The aim is to find, among 10 sheets that contain tungsten, a crystal whose minimum direct gap equals 1.883 eV to within 0.030 eV. Candidates are evaluated successively by LDA calculations with GPAW 26.7.0. Earlier calculations provide the mean nearest-neighbour distance for every candidate, as summarised in the following table.

```
candidate                    form  mean nearest-neighbour distance (Å)
WTe2                 single layer                               2.6882
WTeSe        parallel, Se over Te                               2.5725
WS2                      5 layers                               2.3844
WSeS       turned 180°, S over Se                               2.4262
WMo3Se4S4            single layer                               2.4175
W2TeS3               single layer                               2.4297
WO2                  single layer                               2.0143
WTeS                 single layer                               2.4941
WSe2       turned 180°, Se over W                               2.5066
Cu2WS4               single layer                               2.2330
```

The choice of the next candidate is informed by earlier results for sheets that contain tungsten, in which the minimum direct gap tends to be smaller where the mean nearest-neighbour distance is larger.

Calculation of the minimum direct gap of WTeSe, the first candidate, gives 0.998 eV. The value lies below the target. The next candidate, WO2, has a smaller mean nearest-neighbour distance of 2.0143 Å and gives 2.023 eV. The value lies above the target. The next candidate, Cu2WS4, has a larger mean nearest-neighbour distance of 2.2330 Å and gives 2.004 eV. With the result too high, WS2 is selected for its larger mean nearest-neighbour distance (2.3844 Å). Its calculated value is 1.903 eV. This crystal is therefore the one sought, and the search ends after four runs.